The question here is which of 13 crystals that contain scandium has a density of 4.6 g/cm³, within 0.1 g/cm³. I calculated the density for one candidate at a time with CHGNet 0.3.0 in the chgnet package.

The mean atomic mass of each candidate is already known and is listed below.

```
candidate          structure  mean atomic mass (u)
YScO3       cubic perovskite                 36.37
Sc2TiBiO6                 R3                 44.28
ScTaO4                  P2_1                 48.32
ScAl2N3                 P3m1                 23.49
ScNiBi          half-Heusler                104.21
ScB2                  P6/mmm                 22.19
SrCaScVO6                I-4                 31.96
Sc2O3                   R-3c                 27.58
Sc4AlN5               I4/mmm                 27.68
ScFe3O6                   R3                 30.85
Sc2AlIn2N5              C2/m                 41.66
Sc3InB                 Pm-3m                 52.10
Sr2ScVO6                I4/m                 36.71
```

For crystals that contain scandium, earlier results indicate that the density is mostly higher where the mean atomic mass is higher. I chose the candidates accordingly.

I began with ScNiBi, which gave 8.4 g/cm³. This is too high, so I turned to a crystal with a lower mean atomic mass: ScTaO4, whose mean atomic mass is 48.32 u. It gave 7.1 g/cm³. With the result too high, a lower mean atomic mass was called for, and ScB2 (22.19 u) came next, giving 3.6 g/cm³. I estimated the required mean atomic mass at about 29.66 u with a straight line through the last two points. ScFe3O6, at 30.85 u, was the closest match left and gave 4.7 g/cm³. This crystal is the one that was sought, and the search ended after four runs.